We search for the biaxial strain in the (0001) plane that brings the band gap of Lu2O3 (P-3m1) to 5.896 eV, with a tolerance of 0.007 eV. Each run uses HSE06@PBE in GPAW. Structure relaxation was done separately, with PBEsol, before these runs. The choice of settings is limited to -1.5, -0.75, 0, +0.75 and +1.5 %.

The search begins at 0 %, with a result of 5.814 eV. The result falls short of the target. A second run at +0.75 % is needed to see the trend, and it yields 5.783 eV. A straight line through the last two points hits the target at about -1.98 %. At -1.5 %, the closest available, we obtain 5.895 eV. The value is close enough to the target, so the search ends after three runs.